# Finding the biaxial strain in the (100) plane that gives NbW2MoSi8 (Cmmm) a chosen density

The question is which biaxial strain in the (100) plane brings the density of NbW2MoSi8 (Cmmm) to 7.75 g/cm³, within 0.04 g/cm³. Calculations with PBEsol in VASP answer it. The set of possible settings is limited to -3, -1.5, 0, +1.5 and +3 %.

Starting at -3 % yields 8.36 g/cm³. The value so far is too high. It is known that stretching a crystal usually lowers its density. This points to -1.5 %. The run there gave 8.15 g/cm³. A straight line through the last two results points to roughly +1.4 %. The next run uses +1.5 %, the nearest setting. It yields 7.75 g/cm³. The result lies within the tolerance. No further runs are needed.

Below is the full list of runs, from first to last.

```
strain (%)  density (g/cm³)
-3                     8.36
-1.5                   8.15
1.5                    7.75
```